For SiO2 (rutile) we seek the thickness of a film with (100) faces that brings its electron affinity to 4.124 eV, allowing a tolerance of 0.020 eV. The calculations are run with LDA in SIESTA. The crystal structures had been relaxed beforehand with r2SCAN. Runs are available at 4.2, 6.3, 8.4 and 10.5 Å only, so the answer must be sought among these settings.

The first run, at 4.2 Å, gives 4.441 eV.

The opening run, at an extreme setting, gave too high a value. That leaves settings on a single side. Next is 6.3 Å, with a result of 4.301 eV.

The direction was correct but the distance too small, so 8.4 Å comes next, giving 4.188 eV.

We moved in the right direction but fell short, and the next run is therefore at 10.5 Å. It yields 4.131 eV.

The value is now close enough to 4.124 eV, and no further runs are needed.